## Finding the pressure that gives MgCdS2 (R-3m) a desired mean nearest-neighbour distance

At which pressure does the mean nearest-neighbour distance of MgCdS2 (R-3m) come to 2.5432 Å, within a tolerance of 0.0050 Å? To answer this, a series of r2SCAN calculations was run in VASP. Calculations are available only at 0, 4, 8 and 12 GPa, so the answer can be given only in terms of these settings.

A first calculation at 0 GPa gives a value of 2.6450 Å. The present value is too high. Given that pressure usually brings the atoms closer together, the appropriate step is towards 4 GPa, and the run at that setting returned 2.6048 Å. Drawing a straight line through the two most recent runs places the target at roughly 10.1 GPa, so the next run is made at the nearest available setting, 12 GPa, and gives 2.5424 Å. With this value inside the tolerance, the search is complete, having taken three runs in total.

The complete sequence of runs set out above is given in the table below, from the first calculation to the last.

| pressure (GPa) | mean nearest-neighbour distance (Å) |
|---|---|
| 0 | 2.6450 |
| 4 | 2.6048 |
| 12 | 2.5424 |